At what biaxial strain in the (001) plane is the mean nearest-neighbour distance of BiSb (P2/c) 2.9762 Å, to within 0.0005 Å? We find out with AM05 calculations in SIESTA 5.4.2. Runs are possible only at -1, -0.5, 0, +0.5 and +1 %.

The first try uses −1 % and yields 2.9686 Å. Because stretching a crystal usually moves its atoms apart, a value that is too low calls for a step toward −0.5 %. That run yields 2.9710 Å. The linear estimate from the last two runs is about +0.58 %. We run at +0.5 %, the closest available setting, and get 2.9764 Å. This meets the target of 2.9762 Å within the tolerance, and the search stops.

Here are the runs, listed in the order in which they were carried out.

| strain (%) | mean nearest-neighbour distance (Å) |
|---|---|
| −1 | 2.9686 |
| −0.5 | 2.9710 |
| 0.5 | 2.9764 |